## Which of the crystals of space group P3m1 has the wanted longitudinal speed of sound

We have 14 crystals of space group P3m1. We want one whose longitudinal speed of sound is 4.11 km/s, give or take 0.10 km/s. Candidates are calculated one by one with MACE-MPA-0 in MACE 0.3.16. From earlier calculations we have the mean nearest-neighbour distance of all candidates. The table lists them.

```
candidate	mean nearest-neighbour distance (Å)
AlIn2P2N	2.299
GaIn5SbAs5	2.649
VMoSiC	2.227
SiGe3Sn2	2.529
NiAuSnBi	2.689
ZrNb2WN4	2.212
ZrTaNb4N6	2.235
ZnBeCdSe3	2.396
TiVC	2.064
AlGaSbAs	2.546
ZrNbN	2.217
V4GeSnC4	2.021
LaEuO3	2.400
Sr3CaMg8	3.344
```

We use a rule from earlier results for crystals of space group P3m1. A larger mean nearest-neighbour distance usually comes with a lower longitudinal speed of sound. This guides the choice.

LaEuO3 comes first. Its longitudinal speed of sound is 4.60 km/s. A larger mean nearest-neighbour distance should bring the value down. So we try SiGe3Sn2, at 2.529 Å. The result is 4.18 km/s. This crystal meets the target of 4.11 km/s. The search is complete.